Finding the biaxial strain in the (010) plane at which SrGa2Se4 (Cccm) attains a chosen minimum direct gap

This section concerns the biaxial strain in the (010) plane needed for the minimum direct gap of SrGa2Se4 (Cccm) to reach 1.93 eV, within a tolerance of 0.01 eV. I ran PBEsol calculations in VASP at successive settings. Calculations can be carried out only at the following settings: -1.2, 0, +1.2 and +2.4 %.

The first run, at 0 %, gave 1.82 eV. With the result below the target and no direction yet known, I tried +1.2 % next, which gave 1.88 eV. A linear estimate from the last two runs places the target near +2.2 %. I therefore ran at +2.4 %, the closest setting available, and obtained 1.93 eV. This lies within the tolerance around the target of 1.93 eV, so I ended the search after three runs.